At which biaxial strain in the (001) plane does the maximum zone-centre phonon frequency without LO shift of GaInSbP (Pmm2) come to 295.8 cm⁻¹, within 0.6 cm⁻¹? We settle this by calculations with PBE in VASP. Calculations are available only at the following settings: -2.4, -1.6, -0.8 and 0 %.

A first calculation at 0 % yields 288.2 cm⁻¹. The opening run was placed at the edge of the range of settings. Its result fell short of the target, which leaves only the settings on one side to explore. Moving to -1.6 % gives 295.8 cm⁻¹. This is within the tolerance, so the search ends here after two runs.